**Finding the strain along [100] under uniaxial stress that gives Si2GeC5 (Cm) its target uniaxial stress**

For Si2GeC5 (Cm), we are looking for the strain along [100] under uniaxial stress that gives a uniaxial stress of 7.71 GPa within 1.00 GPa. Each run is a PBE calculation in VASP. We can carry out the calculations at -2, -1, +1 and +2 %, and at no other settings.

The first run, at -1 %, gives -5.75 GPa. So far the result is too low. Since more stretching needs more tensile stress, we moved to +2 % next, and that gave 10.73 GPa. Following a straight line through the last two runs, the target should be near +1.5 %. At +1 %, the nearest setting available, we get 5.50 GPa. Between the neighbouring settings +1 % and +2 % lies the target of 7.71 GPa, and neither result lands within the tolerance. The nearest is +1 % at 5.50 GPa. For reference, a straight line through both results hits 7.71 GPa at about +1.4 %.

For reference, the full set of runs follows in the order they were carried out.

```
strain (%)  uniaxial stress (GPa)
-1                          -5.75
2                           10.73
1                            5.50
```